Search over biaxial strain in its plane for TaSeS (single layer). Goal: film height = 3.20 Å within 0.01 Å. Runs: PBEsol, GPAW. Runs are available only at 0, +1, +2 and +4 %.

Run 1, at 0 %: 3.23 Å.
Result of the first run is above the target. That run already sat at the limit of the range, so the search can only move one way. +2 % gives 3.18 Å.
A line through the last two results gives about +1.2 %. Nearest setting is +1 %, result 3.20 Å.
The result is close enough to 3.20 Å. Search ends.

Table of runs, in the sequence in which they were carried out:

| strain (%) | height (Å) |
|---|---|
| 0 | 3.23 |
| 2 | 3.18 |
| 1 | 3.20 |